## Adjusting the lattice parameter a of AlGa2InP4 (Amm2) by share of In replaced by Sb

The aim is to find the share of In replaced by Sb at which the lattice parameter a of AlGa2InP4 (Amm2) reaches 7.8591 Å, within 0.0200 Å. This is determined by calculations with PET-OMAD-S in UPET. Calculations are available only at the following settings: 0, 33.3, 66.7 and 100 %.

At 33.3 %, the starting point, the calculation returns 7.9039 Å. The target has been exceeded. A second point is needed to determine the direction, so a run at 0 % follows, giving 7.8515 Å.

This value agrees with the target of 7.8591 Å within the tolerance, so no further run is required. By interpolation between the runs, exactly 7.8591 Å corresponds to a setting of approximately 4.8 %.